# Which strain along [001] under uniaxial stress gives MnNi (CsCl type) the wanted transverse strain

At which strain along [001] under uniaxial stress does the transverse strain of MnNi (CsCl type) reach -0.89 %, within 0.10 %? We answer this with PBEsol calculations in VASP 6.6.1. The search is limited to the settings -2, -1, +1 and +2 %.

Starting at -1 %, the calculation gives 0.51 %.

The value so far is too high. Since a crystal that is stretched in one direction usually shrinks across it, the search moves to +1 %, which gives -0.49 %.

A linear estimate from the last two runs puts the target near +1.8 %. We run at +2 %, the closest available setting, and obtain -0.91 %.

This lies within the tolerance of the target, so the search ends here.

The runs described above appear below in the order in which they were carried out.

```
strain (%)  transverse strain (%)
-1                           0.51
1                           -0.49
2                           -0.91
```